Calculations with MACE-MPA-0 in MACE were used to determine the biaxial strain in the (001) plane at which HoAuSn (half-Heusler) attains a density of 10.33 g/cm³, within 0.02 g/cm³. Only the settings 0, +1, +2 and +3 % are accessible in the present set of runs.

We started at 0 %, which gives 10.57 g/cm³. At this stage the result was too high. It is known that stretching a crystal usually lowers its density, so +2 % was chosen next, giving 10.34 g/cm³. Since this result is within the tolerance, no further runs were needed. In total, the search took two runs.